The aim is to find, among 14 films that contain germanium, a crystal whose ionisation energy is 9.35 eV to within 0.20 eV. The ionisation energy was computed with HSE06@PBE in GPAW, one candidate at a time. We did not relax the structures again. They had already been relaxed with r2SCAN.

The table below gives the band gap for each candidate, as obtained in earlier calculations.

```
candidate,crystal structure,film,band gap (eV)
HfGeO4(100),Cmmm,12.9 Å,2.92
Mg2Ge(111),antifluorite,7.3 Å,1.16
Ge2SiN4(010),P2_1/m,6.0 Å,2.67
SiGe3(010),Imm2,"6.5 Å, H-capped",1.50
SiGeO4(010),Cmmm,6.1 Å,4.51
GeSnSe2(110),Cmc2_1,8.3 Å,1.24
MgGeP2(110),I-42d,6.1 Å,1.27
MgGeO3(001),Pnma,5.0 Å,3.93
Si2Ge(010),Imm2,"11.7 Å, H-capped",1.55
GeSnO4(100),I-4m2,5.8 Å,2.96
Si3Ge(100),Pmn2_1,"3.9 Å, H-capped",3.67
Ge2SnO6(001),C2/c,7.9 Å,2.67
Ge2SnN4(010),P2_1/m,4.8 Å,0.92
GeSnTeSe(11-20),R3m,10.5 Å,0.86
```

Earlier results for films that contain germanium show that those with a larger band gap mostly have a higher ionisation energy. We use this to guide the choice of candidates. For the first candidate, GeSnSe2(110), the calculation yields an ionisation energy of 4.87 eV. The result falls short of the target, which points to a crystal with a larger band gap. For SiGeO4(010), with 4.51 eV, the value is 9.31 eV. That matches the target of 9.35 eV, so this is the crystal sought, found after two runs.